The target is an elastic constant C12 of 239.8 GPa, within 2.0 GPa. There are 9 crystals of the Cu3Au type that contain ruthenium to choose from. Candidates are calculated one by one, using PBEsol in VASP 6.6.1.

For each candidate, the formation energy has already been calculated. The values are collected below.

\begin{tabular}{lr}
\hline
candidate & formation energy (eV/atom) \\
\hline
PdRu3 & 0.230 \\
VRu3 & -0.073 \\
PtRu3 & 0.056 \\
Ru3Sb & 0.293 \\
AgRu3 & 0.618 \\
Pd3Ru & 0.203 \\
Pt3Ru & 0.062 \\
Ni3Ru & 0.153 \\
GaRu3 & 0.165 \\
\hline
\end{tabular}

Earlier results for crystals of the Cu3Au type that contain ruthenium show a trend. Those with a higher formation energy mostly have a lower elastic constant C12. This guides the choice.

First comes Pd3Ru. Its result is 197.8 GPa. The value falls short. So the search moves to a lower formation energy. Next is VRu3, with -0.073 eV/atom. It yields 240.4 GPa. The search ends here. This crystal is the one sought.